Among 13 films with (11-20) faces that contain bromine, a crystal is sought whose ionisation energy equals 4.06 eV, within 0.10 eV. Each candidate is calculated in turn with PBEsol in the unnamed code. The following table lists the mean nearest-neighbour distance of each candidate, known from earlier calculations.

```
candidate           crystal structure                     film  mean nearest-neighbour distance (Å)
K2SeBr2O5(11-20)                    –  12 Å, Se at the surface                                 1.96
GaAgBrN(11-20)                    R3m                   10.0 Å                                 2.09
KBrO3(11-20)                        –   12 Å, O at the surface                                 1.89
Mg2BrCl3(11-20)                 P-6m2                    8.6 Å                                 2.43
Ca2BrCl3(11-20)                 P-6m2                   11.8 Å                                 2.64
Cs2TiBr3Cl3(11-20)                R3m                   11.1 Å                                 2.66
RbPb2AsBr2(11-20)               P-6m2                    8.6 Å                                 3.00
CsVBr3(11-20)                P6_3/mmc                    7.5 Å                                 2.77
Na3I2Br(11-20)                  P-6m2                    8.6 Å                                 2.97
AgBr(11-20)                  wurtzite                   13.1 Å                                 2.60
LiCuBrCl(11-20)                  P3m1                    3.9 Å                                 2.26
RbBrO3(11-20)                     R3m                   12.3 Å                                 1.92
K2SBr2O5(11-20)                     –   12 Å, S at the surface                                 1.95
```

For films with (11-20) faces that contain bromine, earlier results indicate that the ionisation energy is mostly lower where the mean nearest-neighbour distance is larger. This trend guides the choice.

As a starting point, LiCuBrCl(11-20) is calculated, giving an ionisation energy of 5.16 eV.

Since the result exceeds the target, the next candidate is Cs2TiBr3Cl3(11-20), with a larger mean nearest-neighbour distance of 2.66 Å. Its result is 6.48 eV.

The result for Cs2TiBr3Cl3(11-20) moved away from the target, against the rule of thumb, so the mean nearest-neighbour distance is not all that determines the outcome. The search continues. A larger mean nearest-neighbour distance is needed after this high result, and Na3I2Br(11-20), at 2.97 Å, is calculated next, giving 6.20 eV.

A larger mean nearest-neighbour distance is needed after this high result, and RbPb2AsBr2(11-20), at 3.00 Å, is calculated next, giving 4.02 eV.

The result matches the target of 4.06 eV within the tolerance, so this is the crystal that was looked for.